Goal: among 11 crystals that contain chlorine, find one whose transverse speed of sound is 3.640 km/s within 0.090 km/s. Calculations use PBEsol in the unnamed code, one crystal at a time.

Earlier calculations give the volume per atom of each candidate. They are listed below.

| candidate | structure | volume per atom (Å³) |
|---|---|---|
| CsSnCl3 | cubic perovskite | 33.74 |
| Cs3KI2Cl2 | I4/mmm | 47.16 |
| La2Br5Cl | Pm | 29.49 |
| NaLi2Sc3N3Cl3 | Cm | 14.67 |
| Na2LiSc3N3Cl3 | Cm | 15.34 |
| BaSrBiCl | P4/mmm | 36.60 |
| LiCuBrCl | P3m1 | 20.83 |
| CuBiPCl | Pmn2_1 | 22.07 |
| Cs2GePbCl6 | Fm-3m | 31.71 |
| LiScNCl | R3m | 13.78 |
| Cs4HfGeCl12 | R-3m | 30.20 |

For crystals that contain chlorine, those with a larger volume per atom mostly have a lower transverse speed of sound. We use this to choose the next candidate. First candidate: CuBiPCl, with 1.754 km/s. Below target. LiScNCl has a smaller volume per atom, 13.78 Å³, and gives 3.619 km/s. That is the crystal we were after. The search ends.